Matching a chosen maximum zone-centre phonon frequency without LO shift within crystals of the CdI2 type

Of 10 crystals of the CdI2 type, one is sought whose maximum zone-centre phonon frequency without LO shift is 134 cm⁻¹, within 10 cm⁻¹. Runs use SevenNet-0 in SevenNet 0.13.0, one candidate after another. Earlier calculations give the mean nearest-neighbour distance of each candidate, as listed below.

```
candidate	mean nearest-neighbour distance (Å)
Co2Rh	2.480
Al2Ni	2.476
CoAg2	2.725
Al2Co	2.438
Ta2C	2.194
BaSn2	3.163
Co2Ni	2.462
NbMo2	2.744
Al2Ru	2.605
Ti2N	2.083
```

Among crystals of the CdI2 type, a larger mean nearest-neighbour distance has mostly gone with a lower maximum zone-centre phonon frequency without LO shift in earlier results. The search uses this as a guide, within crystals of the CdI2 type.

First candidate: Co2Rh. It gives 314 cm⁻¹.

Above the target, so the search moves to a larger mean nearest-neighbour distance. NbMo2, with 2.744 Å, gives 155 cm⁻¹.

Since the value is too high, BaSn2 is chosen for its larger mean nearest-neighbour distance of 3.163 Å. Its result is 133 cm⁻¹.

This crystal is the one sought. The search is complete after three runs.